## Searching crystals that contain aluminium for a target minimum direct gap

Using VASP at the HSEsol level, we looked for a crystal among 9 crystals that contain aluminium whose minimum direct gap is 1.66 eV, within 0.10 eV, one calculation at a time. The crystal structures had been relaxed beforehand with LDA. For all candidates the mean atomic mass is already available:

\begin{tabular}{lrr}
\hline
candidate & structure & mean atomic mass (u) \\
\hline
Al2InSb3 & P3m1 & 89.01 \\
Al3Ga3Sb5As & P3m1 & 81.15 \\
GaAlSb2 & P3m1 & 85.06 \\
YScAl2N4 & P2/m & 30.48 \\
AlIn2Sb3 & P3m1 & 103.65 \\
AlCuO2 & P6\_3/mmc & 30.63 \\
YAlO3 & P3m1 & 32.78 \\
ScAlN2 & R3m & 24.99 \\
Al3In2As5 & R3m & 68.52 \\
\hline
\end{tabular}

Among earlier results for crystals that contain aluminium, those with a higher mean atomic mass mostly have a smaller minimum direct gap, which guides the choice here. First up is AlIn2Sb3: its minimum direct gap comes out at 1.16 eV. Below the target, hence a lower mean atomic mass: Al2InSb3, with 89.01 u, gives 1.63 eV. This is the crystal sought, so the search ends here.